# Which of the crystals of space group P4/nmm has the wanted elastic constant C12

Among 14 crystals of space group P4/nmm, one with an elastic constant C12 of 204.7 GPa, within 6.0 GPa, is sought. Calculations with PBEsol in the unnamed plane-wave code are run one candidate at a time.

The table below shows the mean nearest-neighbour distance for each candidate. The values come from earlier calculations.

```
candidate   mean nearest-neighbour distance (Å)
LiMgSb                                    2.808
MnInGe                                    2.581
ZrAg                                      2.878
ThSbS                                     2.859
HfTiSi                                    2.670
TaSeN                                     2.341
Na2Ag2TeSe                                2.872
HfNbN                                     2.169
ThInTe                                    3.122
V2Pd                                      2.552
TiVSi                                     2.456
NaMgSb                                    2.978
TiRuGe                                    2.580
NaZnAs                                    2.726
```

Among crystals of space group P4/nmm, a larger mean nearest-neighbour distance mostly goes with a lower elastic constant C12. This follows from earlier results and guides the search. ZrAg is the first candidate. It gives 101.6 GPa. This is too low, so the next candidate has a smaller mean nearest-neighbour distance: V2Pd, with 2.552 Å. It gives 162.4 GPa. A straight line through the last two results puts the target at a mean nearest-neighbour distance of about 2.325 Å. Of the candidates left, TaSeN comes nearest, with 2.341 Å. It gives 203.8 GPa. This crystal is the one we looked for. The search ends here.